**Identifying a crystal with a given estimated Vickers hardness among crystals of three elements**

Objective: one of 10 crystals of three elements with an estimated Vickers hardness of 5.55 GPa, to within 0.30 GPa. Method: PBEsol in Quantum ESPRESSO 7.5, one candidate per run. Previously calculated bulk moduli for all candidates are as follows.

| candidate | structure | bulk modulus (GPa) |
|---|---|---|
| Al4Sb3P | P-43m | 60.4 |
| Al3P2N | Cmc2_1 | 114.4 |
| GaIn2P3 | Imm2 | 72.2 |
| Al3InP4 | P-43m | 81.8 |
| GaIn2As3 | I-4m2 | 59.4 |
| InB2P3 | I-4m2 | 120.1 |
| Ga2InN3 | P3m1 | 164.9 |
| Al2SbP | P-4m2 | 67.5 |
| Ga4SbP3 | P-43m | 74.5 |
| AlGa2N3 | P3m1 | 193.4 |

Candidates are ordered using a trend found earlier for crystals of three elements, in which a higher bulk modulus mostly goes with a higher estimated Vickers hardness.

The first calculation, for GaIn2As3, yields 4.52 GPa. The result is too low. Next is a crystal with a higher bulk modulus: GaIn2P3, with 72.2 GPa. It gives 5.68 GPa. The crystal therefore matches the target of 5.55 GPa within tolerance, after two runs.